The task is to find, among 13 crystals with the half-Heusler structure, one with a Debye temperature of 412.23 K to within 5.00 K. I run PBEsol in Quantum ESPRESSO for one candidate after another. I list below the known mean nearest-neighbour distance of the candidates, as obtained in earlier calculations.

| candidate | mean nearest-neighbour distance (Å) |
|---|---|
| TaAlPt | 2.6023 |
| ZrPdSn | 2.7310 |
| HfAlAu | 2.6900 |
| YPtSb | 2.8254 |
| TiPdSn | 2.6539 |
| NbRuP | 2.5055 |
| NbRuBi | 2.7019 |
| ScAuSn | 2.7775 |
| TiIrAs | 2.5452 |
| TiNiSb | 2.5429 |
| ZrCoP | 2.4417 |
| HfCoSi | 2.4771 |
| ZrIrSb | 2.7236 |

In earlier results for crystals with the half-Heusler structure, the Debye temperature mostly went down when the mean nearest-neighbour distance went up. This guides the search.

First I calculate ZrCoP and get 491.67 K. That is too high, so I take a crystal with a larger mean nearest-neighbour distance next: TaAlPt, whose mean nearest-neighbour distance is 2.6023 Å. It gives 331.37 K. From the last two results, a linear estimate puts the target at a mean nearest-neighbour distance of about 2.5213 Å. Among the remaining crystals, NbRuP is closest with 2.5055 Å. It gives 410.11 K. This is the crystal I was looking for, so the search ends here.